I wanted to find the biaxial strain in the (11-20) plane at which CoPtO2 (R-3m) has a volume per atom of 10.15 Å³, give or take 0.01 Å³, and used PET-OMAD-S in UPET to get there. I can only run the calculations at -0.75, 0, +0.75 and +1.5 %, so the answer has to come from one of those settings.

At -0.75 % the first calculation gives 9.99 Å³. The current value is too low. I went to 0 % because stretching a crystal usually gives it more volume, and that run returned 10.07 Å³. A straight line through the last two runs reaches the target at about +0.75 %. The nearest setting I can use is +0.75 %, which gives 10.16 Å³. This is close enough to 10.15 Å³, so no further runs were needed.